Locating a crystal with a chosen density among crystals of space group P-6m2

Using PET-OMat-S in UPET, we went through 12 crystals of space group P-6m2 one candidate at a time, looking for one with a density of 4.2 g/cm³, within 0.3 g/cm³.

Below, the candidates are listed together with their known mean atomic mass.

```
candidate   mean atomic mass (u)
Co2Ni2SiGe                 55.99
CrFe3                      54.88
Al6CoAg                    41.09
Ni2SbAs                    78.52
Li6SeC                     16.58
In2BiSb3                  133.98
Ni2CuRu                    70.50
ZrTiGe2                    71.09
ZrSiO4                     30.55
La4N2O3                    70.18
Zr2HfN3                    67.16
ZnPd4Pb                   116.38
```

Earlier work on crystals of space group P-6m2 shows that their mean atomic mass and density mostly rise together: a higher mean atomic mass tends to mean a higher density. This informs our choice.

The first candidate is Co2Ni2SiGe, with a density of 8.3 g/cm³. The value lies above the target, so we move to Li6SeC, whose lower mean atomic mass of 16.58 u should help. It gives 2.1 g/cm³. A straight line through the last two results puts the target at a mean atomic mass of about 29.93 u. Of the candidates left, ZrSiO4 comes nearest, with 30.55 u, and it gives 2.1 g/cm³. Since the value is too low, the next candidate should have a higher mean atomic mass. We chose CrFe3, with 54.88 u, and found 8.6 g/cm³. Drawing a straight line through the last two points, we expect the target at a mean atomic mass of roughly 38.41 u. Al6CoAg, at 41.09 u, is the nearest of those remaining and gives 4.2 g/cm³. The result falls within the tolerance, so this is the crystal the search was after.